For Ga4AsP3 (Amm2), a lattice parameter a of 3.9864 Å is wanted, within 0.0050 Å. The pressure that gives it is found from GFN1-xTB calculations in tblite 0.8.0. Runs are possible only at 0, 1.5, 3 and 6 GPa.

The search is started at 3 GPa. The result is 3.9582 Å. 1.5 GPa is chosen next. The reason is that the current value is too low and pressure usually shortens the lattice parameters. The run at 1.5 GPa gives 3.9850 Å. The result is close enough to 3.9864 Å, and the search is complete.